Which of 14 crystals of four elements has a maximum zone-centre phonon frequency without LO shift of 194 cm⁻¹, within 20 cm⁻¹? We calculate the maximum zone-centre phonon frequency without LO shift for one candidate at a time with MACE-MPA-0 in MACE 0.3.16. We already know the mean nearest-neighbour distances from earlier calculations. They are:

| candidate | mean nearest-neighbour distance (Å) |
|---|---|
| BaMnPbAs (Imm2) | 2.9446 |
| Sr2NbBiS6 (P4/mmm) | 2.7082 |
| NbWMo2Ge8 (Pmmm) | 2.7221 |
| Ni7PtSi6Ge2 (Pm) | 2.3170 |
| In4SbAs2P (Pmm2) | 2.6526 |
| AlBSbAs (Pmm2) | 2.2578 |
| SrNb2SnO6 (P4/mmm) | 2.2077 |
| Na4ZnAsP (R3m) | 2.6548 |
| MgCd2Ag4Sn (R-3m) | 2.8863 |
| VGaGeC (P3m1) | 2.1518 |
| Li2Ta3MnO8 (R3m) | 2.0321 |
| ScFeAu2O4 (P-3m1) | 2.0804 |
| Ta4NbMo3C4 (Pm) | 2.1587 |
| Mg2Zn2SnO5 (R3m) | 2.0284 |

For crystals of four elements, earlier results show that a larger mean nearest-neighbour distance mostly goes with a lower maximum zone-centre phonon frequency without LO shift. This guides the choice. We start with In4SbAs2P, which gives 283 cm⁻¹. The value is too high. Next comes MgCd2Ag4Sn, whose mean nearest-neighbour distance is larger, at 2.8863 Å. It gives 186 cm⁻¹. This is the crystal we looked for.